### Locating a crystal with a chosen density among crystals that contain arsenic

We searched 10 crystals that contain arsenic for a density of 2.33 g/cm³ (within 0.10 g/cm³). The density of each candidate was computed in turn with PBE in VASP. The mean atomic mass of each candidate is already available, as the following table shows.

```
candidate  structure  mean atomic mass (u)
CaAs2O5        P-6m2                    34
Sn3As           R-3m                   108
ZnAs       CsCl type                    70
AsP2        P6_3/mmc                    46
InAs5         P6/mmm                    82
Ga3InAs4        Amm2                    78
Ga3As4Se      P4/mmm                    73
Si3As      ReO3 type                    40
As2O            Immm                    55
Ga3SbAs2       I-4m2                    80
```

Among crystals that contain arsenic, a higher mean atomic mass has mostly gone together with a higher density in earlier results. This trend guides which candidate we try next. Calculating Sn3As first, we find a density of 6.68 g/cm³. Since the value is too high, the next candidate should have a lower mean atomic mass. We chose Si3As, with 40 u, and found 2.28 g/cm³. This is close enough to 2.33 g/cm³ to satisfy the tolerance, and we take this crystal as the result.